Band gap among crystals that contain indium

Which of 12 crystals that contain indium has a band gap of 1.0 eV, within 0.1 eV? The band gap is calculated with PBEsol in Quantum ESPRESSO, one candidate at a time. Earlier calculations give the formation energy for every candidate, as shown in the following table.

| candidate | structure | formation energy (eV/atom) |
|---|---|---|
| InTl2Cl3 | Cmmm | −0.90 |
| AlInB2N4 | R3m | −0.49 |
| LaScAlInO6 | I-4 | −2.87 |
| ScInO3 | cubic perovskite | −1.85 |
| Ga4InSb5 | I-4m2 | −0.10 |
| Sc4AlGa3In2N10 | Cm | −0.96 |
| Al2InSbAs2 | Imm2 | −0.25 |
| Al2In5Sb7 | R3m | −0.08 |
| Al2In5As6N | Imm2 | −0.16 |
| In8AsP7 | Fmm2 | −0.20 |
| ZrInNi2 | P6_3/mmc | −0.43 |
| Ga2InBP4 | Pm | −0.17 |

Earlier results for crystals that contain indium show that those with a higher formation energy mostly have a smaller band gap. This trend guides the choice of candidates. The first candidate is Al2In5Sb7, with a band gap of 0.0 eV. Being below the target, this calls for a lower formation energy. Sc4AlGa3In2N10, at −0.96 eV/atom, gives 0.9 eV. With a result inside the tolerance, this is the crystal sought, found after two runs.